The task is to tune the biaxial strain in the (0001) plane for Si3Sn (R3m) until its density is 3.49 g/cm³, give or take 0.01 g/cm³. Each run is a GFN1-xTB calculation in tblite. The available settings are -1.5, -0.75, 0, +0.75 and +1.5 %. No other values can be run.

The first run is at 0 %. It gives 3.46 g/cm³. The current result is too low. We know that stretching a crystal usually lowers its density. So we move to -1.5 %. The result there is 3.53 g/cm³. Draw a straight line through the last two points. It hits the target near -0.64 %. The next run is at -0.75 % and gives 3.49 g/cm³. The tolerance is met, and no further run is needed.